Which of 11 films with (010) faces that contain germanium has a work function of 4.2 eV, within 0.1 eV? We calculate the work function for one candidate at a time, with PBEsol in VASP.

Here is the mean nearest-neighbour distance of each candidate, as known from earlier calculations.

| candidate | crystal structure | film | mean nearest-neighbour distance (Å) |
|---|---|---|---|
| NiPdGe2(010) | P2_1/m | 7.0 Å | 2.348 |
| Co4SiGe(010) | P2_1/m | 7.4 Å | 2.310 |
| TiNiGe(010) | Pnma | 7.4 Å | 2.378 |
| TiNbGe2(010) | Cmmm | 9.4 Å | 2.605 |
| HfTiSiGe(010) | P2_1/m | 3.7 Å | 2.575 |
| PtGe(010) | Pnma | 7.4 Å | 2.461 |
| Si2GeSnC2(010) | Cm | 5.2 Å | 1.982 |
| CoNiGe2(010) | Pmn2_1 | 15.9 Å | 2.326 |
| Ti5Si2Ge8(010) | – | 11 Å, Si at the surface | 2.586 |
| Si2GeSn(010) | Cm | 5.1 Å | 2.536 |
| CoNiSiGe(010) | Pmc2_1 | 17.5 Å | 2.271 |

Among films with (010) faces that contain germanium, a larger mean nearest-neighbour distance mostly goes with a smaller work function, as earlier results show. This guides our next pick.

1. NiPdGe2(010) goes first. It gives 4.6 eV.
2. The result lies above the target. The next candidate needs a larger mean nearest-neighbour distance. We take HfTiSiGe(010) (2.575 Å) and get 4.2 eV.

This crystal fits the target of 4.2 eV. We end the search here.